# Crystals of space group Cm with a given band gap

The band gap of 10 crystals of space group Cm is calculated one by one with LDA in GPAW until one comes to 0.7 eV within 0.1 eV. Structures used here come from an earlier relaxation with r2SCAN. Each candidate with its known mean atomic mass:

```
candidate    mean atomic mass (u)
Si5PbC6                      35.0
YAl4InN6                     33.0
Mg2ZnHgTeS3                  67.3
YScIn2N4                     52.4
Hf2Nb2Mo2C5                  72.2
Zn4TeS3                      60.7
Al4As3P                      45.5
W2MoSi5Ge                    75.2
Cd4TeSeS2                    90.0
Al2InBi2As                  110.3
```

The candidates are crystals of space group Cm. Earlier results for crystals of space group Cm indicate that a higher mean atomic mass mostly comes with a smaller band gap, and this guides which candidate is tried.

W2MoSi5Ge comes first and gives 0.0 eV. This is too low, so a crystal with a lower mean atomic mass is next: Zn4TeS3, with 60.7 u. It gives 0.7 eV. With this result the crystal meets the target of 0.7 eV, after two runs in all.